Among 14 crystals of space group Pnma, we look for a band gap of 2.8 eV, within 0.2 eV, and run LDA in VASP on one candidate at a time. The structures come from a prior relaxation with r2SCAN.

The table lists the mean atomic mass of each candidate, which is already known.

```
candidate  mean atomic mass (u)
MoAs                         85
PdGe                         90
CuSbS2                       62
TlPbI3                      158
CaH2                         14
NiGe                         66
PbF2                         82
Ca2SiO4                      25
PtGe                        134
NiSi                         43
Na3PO4                       20
NaScSe2O6                    32
ScTa3O9                      56
SrZrO3                       45
```

Earlier results for crystals of space group Pnma show that those with a higher mean atomic mass mostly have a smaller band gap. This guides the choice of candidates.

We begin with MoAs, which gives 0.0 eV. The value falls short, so we move to Na3PO4, with a lower mean atomic mass of 20 u. It returns 3.7 eV. From a linear estimate, the target lies at a mean atomic mass of about 36 u. Among the candidates left, NaScSe2O6 is closest with 32 u, giving 3.8 eV. With NaScSe2O6, the value moves away from the target despite the rule of thumb. The mean atomic mass is thus not the only factor, and we go on. Since the value lies above the target, we choose a higher mean atomic mass and calculate ScTa3O9 (56 u), which gives 2.6 eV. This crystal is the one the search looks for, so it ends here.